The question addressed here is which strain along [11-20] under uniaxial stress brings the transverse strain of MgSn2Pb3Se6 (P3m1) to 0.32 %, to within 0.06 %, and it is answered by a series of PBEsol calculations with VASP 6.6.1. Runs are available at -2, -1, +1 and +2 % and at no other setting.

The first run, at +2 %, gives -0.64 %.

As the current result is too low and a crystal that is stretched in one direction usually shrinks across it, the search continues on the side this indicates, with -1 %. That run gives 0.32 %. With this value inside the tolerance, the search is complete after two runs.